### InGaZnO4 (R3m): density against biaxial strain in the (11-20) plane

At which biaxial strain in the (11-20) plane does the density of InGaZnO4 (R3m) reach 6.432 g/cm³, to within 0.020 g/cm³? Calculations with r2SCAN in VASP 6.6.1 answer this. Runs are possible only at -3, -1.5, 0, +1.5 and +3 %.

At 0 %, the first calculation gives 6.351 g/cm³.

-3 % is tried next because the value so far is too low and stretching a crystal usually lowers its density. The result is 6.524 g/cm³.

A straight line through the last two runs reaches the target at about -1.4 %. The nearest available setting, -1.5 %, gives 6.440 g/cm³.

That meets the target of 6.432 g/cm³ within the tolerance, so no further runs are needed.